# Search for a target electron affinity among films with (100) faces

From a set of 9 films with (100) faces, a crystal with an electron affinity of 2.9 eV, within 0.1 eV, is to be found. For this, PBE0@PBE calculations in GPAW 26.7.0 are carried out on one candidate after another. All calculations used structures that had previously been relaxed with r2SCAN. Earlier calculations provide the band gap for every candidate. These values are given in the following table.

| candidate | crystal structure | film | band gap (eV) |
|---|---|---|---|
| B3Sb2As(100) | Imm2 | 7.2 Å | 1.7 |
| KHF2(100) | I4/mcm | 5.6 Å | 9.8 |
| SiO2(100) | P4_12_12 | 5.0 Å | 8.5 |
| SnSiO4(100) | P-42_1m | 9.1 Å | 4.6 |
| Li2CN2(100) | I4/mmm | 3.7 Å | 5.2 |
| BPS4(100) | I-4 | 10.6 Å | 3.9 |
| Sr2HfSnO6(100) | I4/m | 5.7 Å | 5.3 |
| Si5Ge(100) | Imm2 | 7.8 Å, H-capped | 2.6 |
| HfNbNO3(100) | P2_1 | 9.9 Å | 4.8 |

Among films with (100) faces, earlier results indicate that a larger band gap mostly goes with a smaller electron affinity. The search uses this as a guide.

The first candidate is SiO2(100), with a calculated electron affinity of 1.8 eV.

To bring the result up, a candidate with a smaller band gap is needed. The next calculation is for Sr2HfSnO6(100), with a band gap of 5.3 eV, and gives 1.7 eV.

With Sr2HfSnO6(100), the search moved away from the target rather than toward it, in contradiction to the rule of thumb. Evidently more than the band gap is involved. The search is carried on from here. Because the result lies below the target, the choice falls on a crystal with a smaller band gap, namely BPS4(100) (3.9 eV). The calculated value is 2.6 eV.

From the last two results, a straight line gives a band gap of about 3.4 eV as the estimate for the target. The candidate closest to it among those remaining is Si5Ge(100) (2.6 eV), for which the calculation gives 2.9 eV.

This crystal is therefore the one sought, and the search ends here.